At which biaxial strain in the (0001) plane does the shear modulus of InAlN2 (R-3m) come to 145 GPa, within 1 GPa? This is determined with PBEsol in Quantum ESPRESSO 7.5. The accessible settings are limited to -1, 0, +1 and +2 %.

The first run, at 0 %, gives 136 GPa. This falls short of the target, and a single point does not show which way to move. A run at -1 % gives 145 GPa. This is within tolerance of the target, and the search ends.